# ZrSeS (single layer) with the biaxial strain in its plane varied to match a required minimum optical phonon frequency

For ZrSeS (single layer), the question was which biaxial strain in its plane would bring the minimum optical phonon frequency to 84.6 cm⁻¹, within 0.4 cm⁻¹. Runs with PET-OMat-S in UPET were made to settle it. The available settings were 0, +1, +2 and +3 %, and no calculations were made between or beyond them.

The search started with a run at +1 %, which gave 91.1 cm⁻¹. As the first value was too high and its trend unknown, a second run was made at +3 %, which gave 84.4 cm⁻¹.

This was within the tolerance of the target, and the search ended after two runs. Had we wanted exactly 84.6 cm⁻¹, interpolation between the runs suggested a setting of about +2.94 %.